## Selecting one of the crystals of space group Ccce by its lattice parameter c

Among 12 crystals of space group Ccce, we seek one whose lattice parameter c is 6.4420 Å, to within 0.0400 Å. Each candidate is calculated in turn with PET-MAD-S 1.6, using UPET 0.3.1. The mean atomic mass of each candidate is already known and is listed below.

```
candidate  mean atomic mass (u)
PdPb4                     187.0
AuGe4                      97.5
Ag4Bi                     128.1
PdSn4                     116.3
PtPb4                     204.8
In4Cu                     104.6
Cd4Au                     129.3
AuSn4                     134.4
PtSn4                     134.0
IrSn4                     133.4
AuSi4                      61.9
In4Au                     131.2
```

Among crystals of space group Ccce, a higher mean atomic mass has mostly gone together with a larger lattice parameter c in earlier results. We use this tendency to choose among the candidates.

For AuGe4, the first candidate, the lattice parameter c is found to be 5.9044 Å. Too low a value calls for a higher mean atomic mass. The next candidate is AuSn4, at 134.4 u, and it yields 6.5294 Å. Joining the last two results by a straight line, we expect the target at a mean atomic mass of roughly 129.2 u. Among the candidates left, Cd4Au (129.3 u) is nearest, and its result is 5.9896 Å. The result falls short of the target. We therefore turn to PtSn4, whose mean atomic mass is higher at 134.0 u, and obtain 6.4321 Å. The result matches the target of 6.4420 Å within the tolerance, so this is the crystal we were looking for.